Candidates from a set of 13 crystals of the WC type are calculated one at a time with LDA in CP2K, until one shows a volume per atom of 13.54 Å³ within 0.50 Å³.

Each candidate's mean atomic mass, known in advance, appears in the table below.

| candidate | mean atomic mass (u) |
|---|---|
| MoB | 53.38 |
| MoAs | 85.44 |
| MoGe | 84.29 |
| TiP | 39.42 |
| BN | 12.41 |
| PbSb | 164.48 |
| MnCo | 56.94 |
| CdS | 72.23 |
| MoC | 53.98 |
| SnC | 65.36 |
| ZrTe | 109.41 |
| BP | 20.89 |
| AlAg | 67.43 |

The choice follows a trend from earlier results for crystals of the WC type: those with a higher mean atomic mass mostly show a larger volume per atom.

1. The search begins with MoB, which yields 10.95 Å³.
2. This is too low, so we turn to a crystal with a higher mean atomic mass: CdS, with 72.23 u, gives 20.05 Å³.
3. The straight line through the last two results meets the target at a mean atomic mass of about 58.75 u, so MnCo, with 56.94 u, comes next. It gives 9.78 Å³.
4. A linear estimate from the last two points suggests a mean atomic mass near 62.54 u. The closest remaining candidate is SnC, at 65.36 u, giving 13.87 Å³.

This crystal therefore matches the target of 13.54 Å³, and the search stops after four runs.